Searching among crystals that contain palladium for a chosen density

Which of 12 crystals that contain palladium reaches a density of 11.22 g/cm³, within 0.40 g/cm³? To answer this, I computed the density of one candidate at a time with r2SCAN in VASP 6.6.1.

For all candidates the mean atomic mass is available beforehand. I list it in the following table.

```json
[
  {"candidate": "CoNi4PdSi12", "structure": "Cmmm", "mean atomic mass (u)": 41.0},
  {"candidate": "TaPd", "structure": "P4/mmm", "mean atomic mass (u)": 143.7},
  {"candidate": "Ni2PdRu2Si10", "structure": "R3m", "mean atomic mass (u)": 47.1},
  {"candidate": "NiPdRu2Si8", "structure": "P2/m", "mean atomic mass (u)": 49.3},
  {"candidate": "Pd3PtGe4", "structure": "Cmc2_1", "mean atomic mass (u)": 100.6},
  {"candidate": "PdPt3Si2", "structure": "Amm2", "mean atomic mass (u)": 124.6},
  {"candidate": "PdSe", "structure": "wurtzite", "mean atomic mass (u)": 92.7},
  {"candidate": "YPd3Ge", "structure": "P4mm", "mean atomic mass (u)": 96.2},
  {"candidate": "Co3PdSi4", "structure": "R3", "mean atomic mass (u)": 49.4},
  {"candidate": "InAuPd", "structure": "half-Heusler", "mean atomic mass (u)": 139.4},
  {"candidate": "PdPtSi", "structure": "I-4m2", "mean atomic mass (u)": 109.9},
  {"candidate": "InPd", "structure": "WC type", "mean atomic mass (u)": 110.6}
]
```

Earlier results for crystals that contain palladium show that those with a higher mean atomic mass mostly have a higher density. I used this trend to guide the choice of candidates. My first calculation was for Co3PdSi4, giving 7.21 g/cm³. The value falls short of the target. I therefore chose a candidate with a higher mean atomic mass, namely PdSe (92.7 u), and obtained 7.01 g/cm³. With PdSe, the value went the wrong way, despite the rule of thumb. I conclude that the mean atomic mass is not all that counts, and I continued with the remaining candidates. With the result too low, I selected InAuPd, which has a higher mean atomic mass of 139.4 u. It yielded 11.10 g/cm³. This matches the target of 11.22 g/cm³ within the tolerance, so the search ended here after three runs.